Screening crystals of four elements for a target formation energy

The question is which of 11 crystals of four elements reaches a formation energy of −1.9227 eV/atom, with a tolerance of 0.0900 eV/atom. Candidates are calculated individually with PBEsol in VASP 6.6.1.

Known values of mean atomic mass for all candidates are listed here.

```
candidate     structure  mean atomic mass (u)
SrYPt4C4           F222                   100
Ti3NbSi2Ge2        Pmm2                    55
Zr3HfSi6Ge2          C2                    64
NaPTeSe             R3m                    65
SnPb2TeS2          Imm2                   121
ScGe2BiO6          Amm2                    50
LiAuPbN2          P-4m2                    88
BeAg2PbSe4          I-4                    93
In3Ag2Au3Pd4      P-3m1                   131
CaTiCo2O6           R32                    30
HfSiSn2O8          Cmmm                    48
```

Earlier results for crystals of four elements show that those with a higher mean atomic mass mostly have a higher formation energy. This guides the choice of the next candidate.

Starting with In3Ag2Au3Pd4, the result is −0.3060 eV/atom. To bring the value down, NaPTeSe is calculated next, with a lower mean atomic mass of 65 u. It yields −0.3190 eV/atom. Above target. Next is CaTiCo2O6, chosen for its lower mean atomic mass (30 u), with the result −1.9490 eV/atom. This crystal meets the target, which ends the search.